Screening crystals that contain phosphorus for a target volume per atom

Which of 12 crystals that contain phosphorus has a volume per atom of 29.670 Å³, within 0.500 Å³? Calculations with optB88-vdW in CP2K 2026.2 are run for one candidate at a time.

The candidates and their known mean atomic masses are listed below.

```
candidate     structure  mean atomic mass (u)
La4P3Te           Pm-3m                  97.0
In4P3Cl3            P-1                  65.9
In2PN              P3m1                  68.7
ZnCdSn2As2P2         P1                  78.4
AlGa3Sb3P           R3m                  79.1
CaPCl              I4mm                  35.5
Ca2As5P              Cm                  60.7
AlIn2AsP2            Cm                  65.6
AlP           rock salt                  29.0
AlBP2             P-4m2                  24.9
Ga2PN              P3m1                  46.1
GaIn5As5P          P3m1                  87.5
```

In crystals that contain phosphorus, the volume per atom has mostly increased with the mean atomic mass in earlier results. The search relies on this tendency when choosing candidates.

The search starts with Ga2PN, which gives 16.332 Å³. Too low a value calls for a higher mean atomic mass. The candidate La4P3Te, with 97.0 u, is calculated next and gives 29.571 Å³. It meets the target of 29.670 Å³ within the tolerance. The search ends after two runs.